We want the share of Sn replaced by Sb at which SiGe5Sn4 (Imm2) has a density of states near the Fermi level of 0.24 states/eV per atom, to within 0.01 states/eV per atom. To find it we run r2SCAN in the unnamed plane-wave code at several settings. Only 0, 5, 12.5 and 25 % are available as settings for a run.

The first run, at 12.5 %, gives 0.17 states/eV per atom. That is too low, and a single run does not tell us which way to go, so we make a second run at 25 %. It gives 0.24 states/eV per atom. The result lies within the tolerance, and we stop the search at this point.